For 13 crystals that contain silver, the formation energy is computed candidate by candidate with PBE in Quantum ESPRESSO until one reaches -0.4360 eV/atom within 0.0400 eV/atom. Previously calculated mean nearest-neighbour distances for all candidates are as follows.

| candidate | structure | mean nearest-neighbour distance (Å) |
|---|---|---|
| CsAg3O2 | P-3m1 | 2.356 |
| AgIr | R-3m | 2.764 |
| Li2AlAg | F-43m | 2.730 |
| Li2MgAg3 | P-3m1 | 2.766 |
| Na7AgO4 | R-3m | 2.150 |
| CoCu6Ag | P4/mmm | 2.549 |
| Ag6AsNO8 | P23 | 1.870 |
| InAg2Sn | Cmmm | 3.107 |
| AlAgMo2O8 | P2 | 1.869 |
| AlCu3Ag | R3m | 2.603 |
| In4Ag | Ccce | 2.903 |
| Ag2CO3 | C2/m | 1.698 |
| K2AgBi | Cmcm | 3.239 |

The selection is guided by earlier results for crystals that contain silver: in these, mean nearest-neighbour distance and formation energy mostly increase together.

The first candidate, Li2MgAg3, gives a formation energy of -0.2328 eV/atom.

Since the result is too high, the next candidate has a smaller mean nearest-neighbour distance. AlCu3Ag, with 2.603 Å, gives 0.0078 eV/atom.

The result for AlCu3Ag moved away from the target, contrary to the rule of thumb, indicating that mean nearest-neighbour distance is not the only factor. The next candidate, Na7AgO4, has a smaller mean nearest-neighbour distance of 2.150 Å, chosen because the last result was too high. Its result is -0.8994 eV/atom.

Linear estimate: mean nearest-neighbour distance of about 2.381 Å. Among the remaining candidates, CsAg3O2 (2.356 Å) is nearest and yields -0.4170 eV/atom.

This crystal is therefore identified as the one sought, and no further candidates are examined.